**Screening crystals of space group Immm that contain oxygen by linear thermal expansion coefficient at 300 K**

Which of the 12 crystals of space group Immm that contain oxygen has a linear thermal expansion coefficient at 300 K of 5.80 ×10⁻⁶/K, within 0.40 ×10⁻⁶/K, is found by calculating candidates in turn with PBEsol in VASP. The following table lists the shear modulus of each candidate, known from earlier calculations.

| candidate | shear modulus (GPa) |
|---|---|
| Sn3PbO8 | 73.6 |
| SiGe3O8 | 146.9 |
| WGe3O8 | 125.2 |
| Hf3GeO8 | 105.4 |
| Ca2CuO3 | 68.4 |
| SiSn3O8 | 90.3 |
| NaO | 25.8 |
| Ge3PbO8 | 81.7 |
| W3SnO8 | 91.1 |
| WSn3O8 | 80.7 |
| HfSn3O8 | 90.8 |
| Sr2CuO3 | 60.1 |

For crystals of space group Immm that contain oxygen, earlier results indicate that the linear thermal expansion coefficient at 300 K is mostly smaller where the shear modulus is higher. The choice of candidates follows this trend.

The search begins with NaO, which gives 27.78 ×10⁻⁶/K. Too high, so a higher shear modulus is chosen: WGe3O8, at 125.2 GPa. Result: 7.99 ×10⁻⁶/K. A line through the last two points meets the target at a shear modulus of about 136.2 GPa. SiGe3O8, with 146.9 GPa, lies closest and yields 5.29 ×10⁻⁶/K. The search ends without a match. From the results so far and the rule that guided the search, the wanted crystal should have a shear modulus between 125.2 GPa and 146.9 GPa, but none of the untried candidates falls in that interval. The closest result was that of SiGe3O8, at 5.29 ×10⁻⁶/K.